# Identification of a crystal with a target maximum zone-centre phonon frequency without LO shift among crystals of the WC type

Calculations with r2SCAN in the unnamed code are used to search 12 crystals of the WC type for one with a maximum zone-centre phonon frequency without LO shift of 259.7 cm⁻¹, within 10.0 cm⁻¹. Only one candidate is calculated at a time. The search is guided by the mean atomic mass, which is known for each candidate and given in the table below.

```
candidate,mean atomic mass (u)
AgPt,151.5
VN,32.5
MoSb,108.9
CdPd,109.4
InPd,110.6
MgZn,44.8
AlN,20.5
CuIr,127.9
RuW,142.5
AlRu,64.0
CuPt,129.3
LiPt,101.0
```

For crystals of the WC type, earlier results indicate that the maximum zone-centre phonon frequency without LO shift is mostly lower where the mean atomic mass is higher. This trend is used in choosing the next candidate.

VN is calculated first. The result is 601.5 cm⁻¹. This is too high, so a crystal with a higher mean atomic mass is taken next: RuW, whose mean atomic mass is 142.5 u. It gives 158.3 cm⁻¹. A straight-line estimate gives a mean atomic mass of approximately 117.3 u for the target. Of the candidates left, InPd lies nearest, at 110.6 u, and a value of 192.0 cm⁻¹ is found. Drawing a straight line through the two most recent results places the target near a mean atomic mass of 46.5 u. The candidate closest to this is MgZn (44.8 u), which yields 262.3 cm⁻¹. The crystal sought has thus been found, after four runs.